# Finding the biaxial strain in the (001) plane that gives BaPt2S3 (P4_12_12) a chosen in-plane stress

This search looks for the biaxial strain in the (001) plane that gives BaPt2S3 (P4_12_12) an in-plane stress of 0.625 GPa, to within 0.100 GPa. Each run is a PET-OMAD-S calculation in UPET 0.3.1. Runs can be made at -1.6, -0.8, +0.8 and +1.6 % only.

A first calculation at +1.6 % yields 1.273 GPa. The last result was too high. In general, more stretching needs more tensile stress. This led to −0.8 % as the next setting, with a result of −0.701 GPa. A linear estimate from the last two runs puts the target near +0.81 %. The closest setting is +0.8 %, which gives 0.646 GPa. This is within the tolerance, and the search ended.